We want to know at which pressure the lattice parameter a of Al5AuW2 (P4/mmm) comes to 3.75 Å, allowing a deviation of 0.01 Å. Calculations with LDA in SIESTA 5.4.2 give the answer. The set of allowed settings is limited to 0, 5, 10 and 15 GPa.

We start at 0 GPa. This gives 3.83 Å.

At this point the value is too high. It is known that pressure usually shortens the lattice parameters, so the search moves to 5 GPa. The result there is 3.80 Å.

A straight line through the last two runs reaches the target at about 13.3 GPa. The nearest available setting is 15 GPa, which gives 3.75 Å.

Since this is close enough to 3.75 Å, the search is complete.